## Searching crystals that contain selenium for a target band gap

The question here is which of the 14 crystals that contain selenium comes to a band gap of 3.572 eV, to within 0.100 eV. Calculations are done one candidate at a time, with PBEsol in Quantum ESPRESSO.

The candidates and their previously known mean atomic mass are listed here.

| candidate | mean atomic mass (u) |
|---|---|
| GaInCdSe4 (I-4) | 87.55 |
| CaSeO4 (F-43m) | 30.51 |
| Hf2SiGeSe2 (P-4m2) | 102.61 |
| RhIrSb2Se2 (P2_1) | 116.10 |
| NaAuSe (P4/nmm) | 99.64 |
| Mg3Se2S (P3m1) | 43.82 |
| NbV2MoSe6 (R3) | 76.46 |
| MgAu2SiSe3S (Cm) | 89.41 |
| Y3AsSe3 (R3m) | 82.65 |
| Pb7Se3S4 (R-3m) | 129.68 |
| MgZn3CdSe5 (Imm2) | 72.77 |
| Mg3Se2S (Cmc2_1) | 43.82 |
| Mg2SeSO8 (Amm2) | 23.97 |
| MnHgSeS (P3m1) | 91.64 |

The choice was guided by earlier results for crystals that contain selenium: where the mean atomic mass is higher, the band gap is mostly smaller. The first candidate is Mg3Se2S (Cmc2_1), with a band gap of 2.726 eV. The value is below the target, so Mg2SeSO8 is chosen for its lower mean atomic mass of 23.97 u. Its result is 3.596 eV. That matches 3.572 eV closely enough, so the search stops after two runs.